Among 11 crystals of the CdI2 type, we look for a maximum zone-centre phonon frequency without LO shift of 232.24 cm⁻¹, within 10.00 cm⁻¹, and run MACE-MPA-0 in MACE on one candidate at a time. We start from the mean atomic mass, which the table gives for each candidate.

| candidate | mean atomic mass (u) |
|---|---|
| Ni2Pd | 75 |
| V2C | 38 |
| Co2Cu | 60 |
| Ni2Rh | 73 |
| MnFe2 | 56 |
| FeNi2 | 58 |
| Ti2N | 37 |
| Co2Rh | 74 |
| TaMo2 | 124 |
| Zr2N | 65 |
| TiMo2 | 80 |

The choice follows a trend in earlier results for crystals of the CdI2 type: a higher mean atomic mass usually comes with a lower maximum zone-centre phonon frequency without LO shift.

The search starts with Co2Cu and yields 246.51 cm⁻¹. Too high. The next candidate, Ni2Rh, has a higher mean atomic mass (73 u) and yields 261.12 cm⁻¹. Against expectation from the mean atomic mass, the value for Ni2Rh lies further from the target. We carry on with the search. Since the value lies above the target, we choose a higher mean atomic mass and calculate TiMo2 (80 u), which gives 235.19 cm⁻¹. The search therefore ends with this crystal after three runs.